Here the task is to pick, out of 13 crystals that contain cobalt, one whose density is 10.53 g/cm³, within 0.20 g/cm³. Each candidate is run separately with r2SCAN in GPAW. Below is the mean atomic mass of each candidate, which is known in advance.

```
candidate	structure	mean atomic mass (u)
CoH	rock salt	30
ZrHfCo4Ge4	Cmmm	80
CoAuSn2	P-3m1	123
CdCo2Ge	Heusler	76
TiAl3Co3W	R-3m	61
InCo2Sb	P2_1	89
Fe3Co2Ni	P-3m1	57
CoPt	P4/mmm	127
CoNiGe2	Pmn2_1	66
YNbCoAu	Amm2	109
CoBi	NiAs type	134
CoNi4PdSi12	Cmmm	41
Co7Ir3	P3m1	99
```

Earlier results for crystals that contain cobalt show that those with a higher mean atomic mass mostly have a higher density, which helps guide the choice.

For CoBi, the first candidate, the calculation gives 12.07 g/cm³.

Too high. Moving to a lower mean atomic mass, the next candidate is CoAuSn2 at 123 u, giving 10.60 g/cm³.

With that, the search is over, since this crystal meets the target within tolerance.